This page records a search for the pressure at which the volume per atom of Al6CuRu2 (C2/m) comes to 13.35 Å³, with a tolerance of 0.04 Å³. All runs use r2SCAN in VASP 6.6.1. The runs are restricted to 0, 2.5, 5 and 10 GPa. No other settings can be used.

A first calculation at 0 GPa yields 13.78 Å³.

As pressure lowers the volume per atom, and the result so far is too high, 2.5 GPa is tried next. It yields 13.57 Å³.

Drawing a straight line through the last two results puts the target at roughly 5.1 GPa. We therefore run at 5 GPa, the closest setting available, and get 13.38 Å³.

That is close enough to the target of 13.35 Å³, and the search stops after three runs.